We ask at which strain along [001] under uniaxial stress the volume per atom of CsKHCl (P4mm) reaches 33.8 Å³, within 0.1 Å³, and answer with SevenNet-l3i5 calculations in SevenNet. We restrict the search to -1.2, 0, +1.2 and +2.4 %, since these are the only settings at which a run is possible.

At 0 %, our first run yields 34.1 Å³.

The value so far is too high. Since stretching a crystal usually gives it more volume, we move to -1.2 %, which gives 33.8 Å³.

With this value inside the tolerance, the search is complete after two runs.